This search varies the strain along [0001] under uniaxial stress for CoNiSi4 (R-3m) until its density comes within 0.005 g/cm³ of 5.074 g/cm³. Each run uses PBEsol in Quantum ESPRESSO 7.5. Runs are possible only at -1.5, 0, +1.5 and +3 %.

The first try uses 0 % and yields 5.038 g/cm³. With the value too low, the search turns to -1.5 %, because stretching a crystal usually lowers its density. The run gives 5.075 g/cm³. This lies within the tolerance, so the search ends after two runs. By interpolation between the runs, exactly 5.074 g/cm³ would lie near -1.46 %.